**The share of Se replaced by Te at which SnSeS (single layer) reaches a target band gap**

For SnSeS (single layer), we search for the share of Se replaced by Te that brings the band gap to 0.6 eV. A result within 0.1 eV counts as a match. The method is PBEsol, and the program is GPAW. The structures used here come from an earlier relaxation with PBE. The runs are limited to 0, 33.3, 66.7 and 100 %.

The first result, at 0 %, is 1.0 eV. The search started at one end of the range, and the result was too high. That leaves only the settings on one side. I chose 33.3 % for the next run. The result was 0.6 eV. This result is within the tolerance. The search took two runs in total.